### Searching among crystals of space group Pmm2 that contain tin for a target transverse speed of sound

Which of these 13 crystals of space group Pmm2 that contain tin has a transverse speed of sound of 2.22 km/s, within 0.06 km/s? We calculate the transverse speed of sound with MACE-MPA-0 in MACE 0.3.16, one candidate at a time. For each candidate, the mean nearest-neighbour distance is known from previous calculations. We list these values first.

```
candidate,mean nearest-neighbour distance (Å)
TiSnPb2O6,2.0677
HfAg5Sn2,2.9744
In3Cu4Sn,2.6310
Hf3Si2Ge2SnO16,1.8751
Ni3Cu3Sn2,2.5983
Ca2TiSnO6,2.0269
Ni2AgSn,2.6804
Ba10Al10InSn,3.1886
SrHf2SnO6,2.1230
ZrHfSiSnO8,1.8580
Co3Ag3Sn2,2.6520
Ni6Sn2BiSb,2.5203
Cu2AgSn,2.7587
```

We can use what is known about crystals of space group Pmm2 that contain tin. In earlier results, those with a larger mean nearest-neighbour distance mostly had a lower transverse speed of sound, and we choose the next candidate accordingly.

1. We start with Hf3Si2Ge2SnO16. Its transverse speed of sound is 3.95 km/s.
2. To bring the result down, we pick a crystal with a larger mean nearest-neighbour distance, namely Cu2AgSn at 2.7587 Å. The calculation gives 1.66 km/s.
3. A straight line through the last two results puts the target at a mean nearest-neighbour distance of about 2.5426 Å. Of the candidates left, Ni6Sn2BiSb comes nearest, with 2.5203 Å, and it gives 2.22 km/s.

This crystal is the one we were looking for, since its result lies within the tolerance of the target.